A sequence of runs with MS2 in GPAW is carried out to identify the pressure at which the density of Si7Ge8C (Cm) equals 4.21 g/cm³ within 0.01 g/cm³. The settings considered here are restricted to 0, 2, 4 and 6 GPa.

At 0 GPa, a value of 4.12 g/cm³ is obtained. It is known that pressure raises the density. With the current value too low, the calculation was therefore repeated at 2 GPa, which yielded 4.21 g/cm³. The target is thus reached within the tolerance, and the search was completed after two runs.